# Setting the mean nearest-neighbour distance of Co5Pd3 (C2/m) by adjusting the strain along [010] under uniaxial stress

The target is a mean nearest-neighbour distance of 2.532 Å for Co5Pd3 (C2/m), with a tolerance of 0.002 Å, and the setting to be varied is the strain along [010] under uniaxial stress. The calculations are done with PET-OMat-S in UPET. Runs can be carried out only at -4.5, -3, -1.5 and 0 %, so the answer has to be found among these settings.

The initial run is made at 0 % and gives 2.546 Å.
So far the value is too high. Since stretching a crystal usually moves its atoms apart, the next setting should lie on the side that corrects this, and -1.5 % was chosen. It gave 2.545 Å.
This moved towards the target without reaching it. Continuing in the same direction, a run at -4.5 % gives 2.508 Å.
The last two runs define a straight line that crosses the target at about -2.6 %. Of the available settings, -3 % is closest, and it yields 2.531 Å.
This is within the tolerance, and the search ends here after four runs.